Choice of biaxial strain in the (001) plane for a target volume per atom of Cd4HgTe5 (I-4)

We search for the biaxial strain in the (001) plane that brings the volume per atom of Cd4HgTe5 (I-4) to 32.96 Å³, within 0.03 Å³, using PET-OMAD-S+D3(BJ) calculations in UPET 0.3.1. Only the settings -1, 0, +1 and +2 % are accessible to the calculations.

The run at +1 % comes first and gives 33.19 Å³. The result so far is too high. The search continues on the side indicated by the fact that stretching a crystal usually gives it more volume, with -1 % giving 32.87 Å³. By linear estimate from the last two runs, the target lies at about -0.4 %. The run at 0 %, the nearest setting available, gives 33.04 Å³. The target of 32.96 Å³ lies between the results for -1 % and 0 %, which are neighbouring settings, yet neither result is within tolerance. The search ends without a match. The nearest result, 33.04 Å³, comes from 0 %. Linear interpolation places the target at about -0.5 %.